## Screening crystals of three elements by effective hole mass

I searched 15 crystals of three elements for an effective hole mass of 0.58 mₑ, with a tolerance of 0.09 mₑ, calculating one candidate at a time with LDA in Quantum ESPRESSO 7.5. For the structures I used PBEsol relaxations done in advance, with a different method from the one used here.

I collected the minimum direct gap of the candidates from earlier calculations in this table:

| candidate | minimum direct gap (eV) |
|---|---|
| ZnCd3Se4 (P-43m) | 0.44 |
| HfTiO4 (I-4m2) | 2.49 |
| Hf2TiO6 (P-3m1) | 1.95 |
| Si2SnC3 (Cmc2_1) | 2.49 |
| SnCO4 (C2) | 1.87 |
| HfSiC2 (P6_3mc) | 1.05 |
| ScInN2 (R-3m) | 2.56 |
| Zn4SeS3 (Pm) | 1.64 |
| KLaSe2 (R-3m) | 2.45 |
| Cd4SeS3 (Pm) | 0.67 |
| SrHfO3 (I4/mcm) | 4.19 |
| Al2AsP (R3m) | 2.06 |
| Cs3I2Br (P4/mmm) | 3.67 |
| MgZnO2 (I-42d) | 1.98 |
| Cd2SeS (P-4m2) | 0.51 |

Earlier results for crystals of three elements suggest that the effective hole mass is mostly larger when the minimum direct gap is larger. That guided my choice.

I started with SrHfO3, which gives 2.22 mₑ.

This is too high, so a crystal with a smaller minimum direct gap is next: Al2AsP, with 2.06 eV. It gives 0.27 mₑ.

Linearly, the last two results point to a minimum direct gap of about 2.40 eV. The nearest remaining crystal is KLaSe2 with 2.45 eV. It comes out at 0.59 mₑ.

So this crystal is the answer, after three runs.